### Au (fcc): matching a target density by varying the pressure

The question was at which pressure the density of Au (fcc) reached 19.504 g/cm³, within 0.080 g/cm³. We answered it with PBEsol calculations in VASP 6.6.1. The answer had to come from runs at 0, 4, 8, 12 and 16 GPa. Those were the only settings allowed.

The first run was at 0 GPa. It gave 19.237 g/cm³.

The current value was too low. The next step followed from the fact that pressure raises the density. We chose 4 GPa. It gave 19.651 g/cm³.

The target of 19.504 g/cm³ fell between the results for 0 GPa and 4 GPa. These were neighbours among the settings. Neither came within the tolerance. The search found no setting. The nearest result was 19.651 g/cm³, for 4 GPa. A linear estimate put the target at about 2.6 GPa.